Here is how I looked for the biaxial strain in the (001) plane that brings the density of Zn2SiGeN4 (P2_1) to 5.488 g/cm³, within 0.005 g/cm³. All runs used PET-MAD-S 1.6 in UPET. The setup allows runs at -0.5, 0, +0.5 and +1 %, but not at any other setting.

Starting at 0 %, the calculation gave 5.527 g/cm³. With the current value too high, and given that stretching a crystal usually lowers its density, the sensible next step was +1 %. It produced 5.453 g/cm³. A straight line through the last two runs reaches the target at about +0.53 %. The nearest setting available is +0.5 %, which gave 5.490 g/cm³. Since that falls inside the tolerance, no further runs were needed. In total it took three runs.